Screening crystals that contain cobalt for a target volume per atom

The aim is to find, among 11 crystals that contain cobalt, a crystal whose volume per atom is within 0.070 Å³ of 12.416 Å³. Each candidate is calculated in turn with EAM in LAMMPS 22 Jul 2025. Known values of mean atomic mass for the candidates are given below.

| candidate | mean atomic mass (u) |
|---|---|
| Fe2Co2Ni2PdPt (R3m) | 81.1 |
| Co4Cu3Ag (I4/mmm) | 66.8 |
| FeCoNi2 (Pmm2) | 58.0 |
| CoNi3Pd2 (Amm2) | 74.6 |
| Fe3Co2Ni2 (Cm) | 57.5 |
| Co3W (P6_3/mmc) | 90.2 |
| CoPt (NiAs type) | 127.0 |
| CoNi2Cu (I-4m2) | 60.0 |
| Co2NiPt (Cmmm) | 92.9 |
| CoCu (P3m1) | 61.2 |
| Ta3Co2Mo (Fmm2) | 126.1 |

Previous results for crystals that contain cobalt link a higher mean atomic mass mostly to a larger volume per atom, and the choice is based on this.

The first candidate, Ta3Co2Mo, gives 15.229 Å³.

A lower mean atomic mass should lower the result, so CoCu (61.2 u) is calculated next, giving 11.509 Å³.

A straight line through the last two results puts the target at a mean atomic mass of about 77.0 u. Of those left, CoNi3Pd2 (74.6 u) comes nearest and gives 12.428 Å³.

The target is met by CoNi3Pd2, at 12.428 Å³, after three runs.